Workflow record: density of Si2SnO6 (C222) controlled by pressure

At which pressure would the density of Si2SnO6 (C222) come to 3.340 g/cm³, within 0.020 g/cm³? This was determined by SevenNet-l3i5 calculations in SevenNet. Runs were possible only at the following settings: 0, 2.5, 5 and 7.5 GPa.

At 0 GPa, the first run gave 3.020 g/cm³. Because pressure raises the density, a result that was too low indicated which side to search next. The workflow ran 2.5 GPa and obtained 3.118 g/cm³. A linear estimate from the last two runs put the target at about 8.2 GPa, so the next run was made at the nearest available setting, 7.5 GPa. It gave 3.349 g/cm³. This was within the tolerance of the target, and the search ended after three runs.